**CdTe (zinc blende): adjusting share of Cd replaced by Zn to reach a given Poisson's ratio**

For CdTe (zinc blende) I look for the share of Cd replaced by Zn that brings the Poisson's ratio to 0.3502 within 0.0030. The runs are LDA calculations done in the unnamed plane-wave code. Only the settings 0, 25, 50, 75 and 100 % are open to calculation.

A first calculation at 50 % yields 0.3276. That is too low, and one run does not show which way to go, so I make a second run at 0 %. It gives 0.3507. This is within the tolerance, so I stop here. If I interpolate between the runs, exactly 0.3502 falls at roughly 1.1 %.